What share of Se replaced by S gives Se (P3_121) the wanted Poisson's ratio

Question: at which share of Se replaced by S does the Poisson's ratio of Se (P3_121) reach 0.2299, within 0.0020? I answer it with PBE+D3(BJ) calculations in VASP 6.6.1. I can only run the calculations at 0, 16.7, 50, 83.3 and 100 %.

I start at 0 %, which gives 0.2200.
My first run was at one end of the range of settings, and its value came out too low. That leaves only settings on one side, so I ran 16.7 % next. It gives 0.2303.
That is inside the tolerance, and I need no further runs.
Interpolated between the runs, the value would be exactly 0.2299 at roughly 16.1 %.